From a set of 11 crystals of three elements, a crystal with a minimum direct gap of 1.3 eV is sought, with a tolerance of 0.1 eV. The minimum direct gap is computed for one candidate at a time using rVV10 in the unnamed plane-wave code.

The table below gives the known mean atomic mass of every candidate.

```
candidate  structure  mean atomic mass (u)
MgCdS2         P-6m2                  50.2
SiSbTe3          R-3                 106.5
W2TeS3          P3m1                  98.6
GaAlP2         P-4m2                  39.7
H7C11N        P2_1/c                   8.1
Ge3SnI8         R-3m                 112.6
Ge7SnS8           Cm                  55.2
FeC5O5          C2/c                  17.8
CrMoO6            Pm                  30.5
CdSnO2            Cm                  65.8
Ge2As2Te5      P-3m1                 103.7
```

In earlier results for crystals of three elements, those with a higher mean atomic mass have mostly shown a smaller minimum direct gap. The search makes use of this relation when selecting candidates.

H7C11N is taken as the first candidate. The calculated minimum direct gap is 2.0 eV. As the result is too high, a candidate with a higher mean atomic mass is taken next. For CrMoO6 (30.5 u), the calculation gives 1.5 eV. On a linear estimate from the last two results, the target corresponds to a mean atomic mass of about 39.5 u. The candidate nearest to this is GaAlP2, at 39.7 u, and the calculation gives 1.7 eV. The calculation for GaAlP2 moves the result away from the target. Since this contradicts the rule of thumb, the mean atomic mass cannot be the only relevant factor. The search proceeds with the remaining candidates. As the result is too high, a candidate with a higher mean atomic mass is taken next. For Ge7SnS8 (55.2 u), the calculation gives 1.3 eV. This crystal is therefore the one sought, and the search ends after four runs.